The question here is at which strain along [001] under uniaxial stress the density of ZrTi2Pb3O9 (P4mm) reaches 7.227 g/cm³, within 0.005 g/cm³. We answer it with calculations using PBE in the unnamed plane-wave code. Keep in mind that runs exist for 0, +0.8, +1.6 and +2.4 % only.

The first run, at 0 %, gives 7.298 g/cm³. Given that the value is too high and that stretching a crystal usually lowers its density, the appropriate next setting is +1.6 %. It yields 7.229 g/cm³. With this result the target of 7.227 g/cm³ is met, and the search ends.